Share of Si replaced by Ge required for a target formation energy in CoAgSi2 (Pmc2_1)

Calculations with PBE in SIESTA determine the share of Si replaced by Ge at which the formation energy of CoAgSi2 (Pmc2_1) comes to -0.0554 eV/atom, within 0.0040 eV/atom. The available settings are limited to 0, 25, 50 and 75 %.

The run at 75 % comes first and gives 0.0059 eV/atom. With the extreme setting, the first result was too high. The search therefore continued on the one remaining side with 25 %, which gave -0.0546 eV/atom. This meets the target of -0.0554 eV/atom within the tolerance, and the search stops after two runs.